Among 10 crystals of space group I-4, the one sought has a bulk modulus of 214 GPa, allowing 4 GPa. Its bulk modulus is obtained candidate by candidate with PBEsol in VASP 6.6.1. Known values of the volume per atom from earlier calculations are collected for all candidates here.

| candidate | volume per atom (Å³) |
|---|---|
| MgIn2GeN4 | 13.50 |
| Si4GeC5 | 10.64 |
| Sc2CdSe4 | 28.63 |
| MgZnSi2As4 | 22.41 |
| Be2SiSnSb4 | 25.94 |
| In5AsP4 | 25.93 |
| GaCuSiSe4 | 22.62 |
| SrCaW2O8 | 13.68 |
| Al4Sb2AsP | 25.17 |
| Be2SiSnAs4 | 20.36 |

Within crystals of space group I-4, earlier results link a larger volume per atom to a lower bulk modulus in most cases, which guides the choice of candidates. For MgZnSi2As4, the first candidate, the calculation gives 69 GPa. Since the result falls short of the target, Si4GeC5 follows, its volume per atom being smaller at 10.64 Å³. The result is 214 GPa. With this result, the crystal sought has been found, and the search stops after two runs.